Target: a density of 6.95 g/cm³ within 0.50 g/cm³, among 13 crystals of the WC type. Each candidate is calculated in turn with MACE-MPA-0 in MACE 0.3.16.

Already known for all candidates is the mean atomic mass:

\begin{tabular}{lr}
\hline
candidate & mean atomic mass (u) \\
\hline
TiAl & 37.42 \\
HfV & 114.72 \\
ScNb & 68.93 \\
ErY & 128.08 \\
TaS & 106.50 \\
CoPt & 127.01 \\
BP & 20.89 \\
HfS & 105.28 \\
InAg & 111.34 \\
GeC & 42.32 \\
NbS & 62.48 \\
TaN & 97.48 \\
WN & 98.92 \\
\hline
\end{tabular}

Earlier results for crystals of the WC type show that a higher mean atomic mass mostly goes with a higher density. This guides the choice among the candidates.

The first candidate is TaN, with a density of 14.91 g/cm³. Too high. Next is TiAl, whose mean atomic mass is lower at 37.42 u, giving 3.77 g/cm³. A straight line through the last two points calls for a mean atomic mass of about 54.56 u. NbS, whose mean atomic mass is 62.48 u, comes nearest and gives 6.70 g/cm³. With the result inside the tolerance of the target, this crystal is the one sought. The search took three runs.